Crystals that contain tin: selection by band gap

Calculations with LDA in PySCF, made for one candidate at a time, are used to identify which of 10 crystals that contain tin has a band gap of 0.52 eV, within 0.05 eV. The crystal structures were relaxed beforehand with r2SCAN. For all candidates, the mean atomic mass is known already, as listed here.

<table>
<tr><th>candidate</th><th>mean atomic mass (u)</th></tr>
<tr><td>Si4SnC5 (I-4m2)</td><td>29.11</td></tr>
<tr><td>KYSn2O6 (Amm2)</td><td>46.14</td></tr>
<tr><td>Pt6SiGeSn (P-6)</td><td>154.43</td></tr>
<tr><td>PtSnSe (P2_13)</td><td>130.92</td></tr>
<tr><td>Ge2Sn3 (Cm)</td><td>100.28</td></tr>
<tr><td>CsKSn2P2 (P3m1)</td><td>78.56</td></tr>
<tr><td>SiSn3C4 (P-43m)</td><td>54.03</td></tr>
<tr><td>Cd3SnTe2S2 (P4/mmm)</td><td>96.91</td></tr>
<tr><td>CdHgSn2Se2 (Pccm)</td><td>118.06</td></tr>
<tr><td>SiSn (Pnnm)</td><td>73.40</td></tr>
</table>

Previous results show a trend within crystals that contain tin: a higher mean atomic mass mostly goes with a smaller band gap. The search uses this to choose.

The search starts with SiSn3C4, whose band gap is found to be 1.82 eV.

Too high a result leads to PtSnSe, a candidate with a higher mean atomic mass (130.92 u). The calculation gives 0.50 eV.

The result matches the target of 0.52 eV within the tolerance, so this is the crystal that was looked for.